Searching crystals of space group C2/m for a given band gap

Find which of 13 crystals of space group C2/m has a band gap within 0.09 eV of 2.46 eV. Each candidate is calculated in turn, using HSE06@PBE in GPAW. The geometries used here come from relaxations with r2SCAN. For every candidate the mean atomic mass is known in advance:

```
candidate    mean atomic mass (u)
Ca10ZnCdO12                    32
Zn2GeSnO6                      42
Cs2AgAuO2                     100
Zn2As2O7                       36
Sn2OF5                         44
Al2Sn2O7                       37
Na2HfZnO4                      44
C                              12
K5Br2Cl3                       46
AgPS3                          47
Pb4TeSe2S                     143
Nb8Ag2O21                      42
MgZnGeO4                       32
```

In earlier results for crystals of space group C2/m, the mean atomic mass and band gap mostly move in opposite directions, a higher mean atomic mass going with a smaller band gap. This shapes the choice.

1. Candidate 1 is Al2Sn2O7, with a band gap of 3.47 eV.
2. The result is too high, so a crystal with a higher mean atomic mass comes next: AgPS3, with a mean atomic mass of 47 u. It gives 2.49 eV.

We have found the crystal matching 2.46 eV, after two runs.